### Lattice parameter c of GaAlP2 (R3m) as a function of share of Ga replaced by In

The task is to find the share of Ga replaced by In at which the lattice parameter c of GaAlP2 (R3m) reaches 19.5696 Å, within 0.0400 Å. PET-OMat-S calculations in UPET 0.3.1 provide the answer. The available runs cover 0, 33.3, 66.7 and 100 % and no settings in between.

We start at 0 % and obtain 19.0705 Å.

Because the first run sits at an end of the range and falls short, the search continues on the one remaining side. Setting 33.3 % follows and yields 19.3031 Å.

A linear estimate from the last two results points to roughly 71 %, so the next run goes to 66.7 %, the closest available setting, and returns 19.5675 Å.

This is close enough to 19.5696 Å to meet the tolerance, so no further runs follow.